Calculations with PBE, run in GPAW with local orbitals, are made one candidate at a time to find which of 14 films that contain germanium reaches an ionisation energy of 3.7 eV, within 0.1 eV. The band gap of each candidate is known from earlier calculations and is listed below.

| candidate | crystal structure | film | band gap (eV) |
|---|---|---|---|
| Ge3Sn(11-20) | R3m | 6.4 Å, H-capped | 0.998 |
| Ge2N2O(010) | Cmc2_1 | 5.8 Å | 1.614 |
| Si2GeC(11-20) | R3m | 3.6 Å | 0.859 |
| GeSn(110) | zinc blende | 4.4 Å, H-capped | 1.514 |
| GeSnTeS(11-20) | R3m | 8.3 Å | 0.921 |
| SiGeO4(110) | I4_1md | 6.5 Å | 2.714 |
| GeSnO4(010) | P2_1/c | 9.4 Å | 1.379 |
| ZnGeAsP(11-20) | R3m | 4.0 Å | 1.152 |
| SiGe2Sn(11-20) | R3m | 8.4 Å, H-capped | 1.015 |
| Mg4SiGe(11-20) | R-3m | 4.5 Å | 0.391 |
| GeSe2(110) | I-42d | 8.5 Å | 1.429 |
| Ge3TeSeS(010) | Cm | 8.0 Å | 0.824 |
| SiGe2Sn3C6(010) | Cm | 10.2 Å | 0.519 |
| BeGeAsP(11-20) | R3m | 3.8 Å | 1.234 |

Earlier results for films that contain germanium show that those with a larger band gap mostly have a higher ionisation energy. This guides the choice of candidates.

For GeSe2(110), the first candidate, the calculated ionisation energy is 5.7 eV.

Too high. A smaller band gap should help, so SiGe2Sn3C6(010) (0.519 eV) comes next and yields 4.9 eV.

Since the value is too high, we turn to Mg4SiGe(11-20), with a smaller band gap of 0.391 eV. The result is 3.7 eV.

This crystal is the one that was looked for, and the search ends here.